**Matching a wanted density of states near the Fermi level within crystals that contain palladium**

Which of 11 crystals that contain palladium has a density of states near the Fermi level of 0.733 states/eV per atom, within 0.050 states/eV per atom? The density of states near the Fermi level is calculated with PW91 in VASP 6.6.1, one candidate at a time. The following table lists the mean nearest-neighbour distance of the candidates. All values come from earlier calculations.

| candidate | structure | mean nearest-neighbour distance (Å) |
|---|---|---|
| Li2Pd | R3m | 2.596 |
| Pd6Si2Ge | P-6 | 2.505 |
| FePd | CsCl type | 2.640 |
| CoPd | WC type | 2.636 |
| FePd | P4/mmm | 2.689 |
| PdIrGe | P6_3/mmc | 2.593 |
| AlPd2Si2 | P-3m1 | 2.483 |
| PdPt3 | P4/mmm | 2.801 |
| Co3Pd | P4/mmm | 2.499 |
| NiPd | R-3m | 2.631 |
| NiPdSi2 | P2_1/m | 2.353 |

Earlier results for crystals that contain palladium show that those with a larger mean nearest-neighbour distance mostly have a higher density of states near the Fermi level. This guides the choice of candidate. Pd6Si2Ge is calculated first. It gives 0.247 states/eV per atom. This is too low. So a crystal with a larger mean nearest-neighbour distance is next: Li2Pd, with a mean nearest-neighbour distance of 2.596 Å. It gives 0.327 states/eV per atom. Too low. The next candidate should have a larger mean nearest-neighbour distance. FePd (P4/mmm), at 2.689 Å, gives 0.702 states/eV per atom. The crystal matches the target within the tolerance. The search ends.